The task is to find the biaxial strain in the (001) plane at which MgF2 (rutile) has a band gap of 9.50 eV, to within 0.01 eV. The answer is sought through HSE06@PBE calculations in GPAW. All structures used here had first been relaxed with PBEsol. Runs can be performed only at -3.6, -2.4, -1.2 and 0 %.

Starting at 0 %, one obtains 9.34 eV. The search began at the end of the range. That first value was too low. So the remaining settings all lie on one side. Next comes -2.4 %, which gives 9.50 eV. The setting -2.4 % gives 9.50 eV, which meets the target. In all, two runs were needed.